**Which biaxial strain in the (001) plane yields the wanted in-plane stress in VC (rock salt)**

Which biaxial strain in the (001) plane gives VC (rock salt) an in-plane stress of -12.775 GPa? A deviation of up to 2.000 GPa is accepted. The in-plane stress is calculated with r2SCAN in GPAW. Calculations can be done for -2, -1, +1 and +2 % and for no other setting.

At +2 %, the result is 13.009 GPa. Current value: too high. Because more stretching needs more tensile stress, we move to +1 %. Result: 6.931 GPa. By a linear estimate, the target lies at about -2.2 %. The closest available setting is -2 %, and it gives -16.682 GPa. The target lies between the results at -2 % and +1 %. So we try -1 %, between them. It gives -7.810 GPa. -2 % and -1 % are neighbours, and the target of -12.775 GPa falls between their results. Neither is close enough. The better of the two is -2 %, at -16.682 GPa. Between them, a straight line crosses -12.775 GPa at about -1.6 %.